Sought is the biaxial strain in the (001) plane at which WMo (Cmmm) has a volume per atom of 15.8 Å³, within 0.1 Å³. Calculations with PBEsol in VASP 6.6.1 are used. Results can be obtained at -2, -1, 0, +1 and +2 % and at no intermediate or additional settings.

A first run is made at 0 %, giving 15.4 Å³. It is known that stretching a crystal usually gives it more volume. With the current value too low, +1 % was therefore chosen next, and 15.6 Å³ was obtained. Linear estimation from the last two runs gives about +2.0 %. The run is made at +2 %, the closest available, with the result 15.8 Å³. This result lies within the tolerance of the target value, so no further runs were made.